Calculations with PBE in CP2K are used to find the biaxial strain in its plane at which TiSnSe4 (single layer) attains a work function of 5.96 eV, to within 0.01 eV. Runs can be carried out at 0, +1, +2 and +4 %, and at no other setting.

The first run, at 0 %, gives 5.84 eV. The value from the first run, made at the end of the available range, is too low. The search accordingly moves to the settings that remain on one side, beginning with +2 %, which gives 5.96 eV. The target of 5.96 eV is thereby met within the tolerance, and the search ends after two runs.